This study searches 16 crystals of space group I4/mmm for a longitudinal speed of sound of 7.56 km/s within 0.20 km/s. Each candidate is evaluated in turn with MACE-MPA-0 as implemented in MACE 0.3.16.

For each candidate, the mean atomic mass is available in advance and is shown below.

| candidate | mean atomic mass (u) |
|---|---|
| Ba3Ga2O6 | 59 |
| Ni2PtSi6 | 53 |
| CoNiPt2 | 127 |
| Sr4Bi2O | 112 |
| ZrHf2CN2 | 81 |
| HfZn3 | 94 |
| Na2Sn5Bi | 106 |
| Zr3NbO8 | 41 |
| HfW2N3 | 98 |
| Sc5MnAl2C2 | 36 |
| MnNi4Cu3 | 60 |
| NiCu2Ru | 72 |
| MoSi2 | 51 |
| Gd2YO2 | 87 |
| Fe2Ni3Pt2 | 97 |
| V7Fe | 52 |

Among crystals of space group I4/mmm, previous calculations show that a higher mean atomic mass generally accompanies a lower longitudinal speed of sound. The selection is informed by this correlation.

We begin with MnNi4Cu3, for which the longitudinal speed of sound is 5.51 km/s.

With the value too low, a lower mean atomic mass is sought, and Sc5MnAl2C2 (36 u) is selected. It returns 7.46 km/s.

The result agrees with 7.56 km/s within the tolerance, so this crystal is the one sought.